The search described here concerns the pressure at which the lattice parameter b of MoSeS (Cm) attains 3.1536 Å, allowing a deviation of 0.0008 Å. It relies on calculations with PET-OMAD-S+D3(BJ), run in UPET 0.3.1. For this purpose, computations are limited to the values 0, 0.5, 1, 1.5 and 2 GPa.

The search begins at 0 GPa, where the result is 3.1685 Å. The result so far is too high. The relation that pressure usually shortens the lattice parameters determines the side on which the search continues, and the calculation at 1 GPa yields 3.1597 Å. A straight line fitted to the last two values meets the target at approximately 1.69 GPa. The run at 1.5 GPa, the setting closest to this estimate, returns 3.1555 Å. The last step went in the right direction but not far enough. The next run is therefore made at 2 GPa, further along, and gives 3.1513 Å. The search ends without a setting that meets the tolerance. The target of 3.1536 Å falls between the values obtained for 1.5 GPa and 2 GPa, two neighbouring settings, and the nearer result is that of 1.5 GPa, namely 3.1555 Å. Interpolating linearly between them gives an estimate of about 1.73 GPa.

The complete set of runs is given in the table below, in chronological order.

| pressure (GPa) | b (Å) |
|---|---|
| 0 | 3.1685 |
| 1 | 3.1597 |
| 1.5 | 3.1555 |
| 2 | 3.1513 |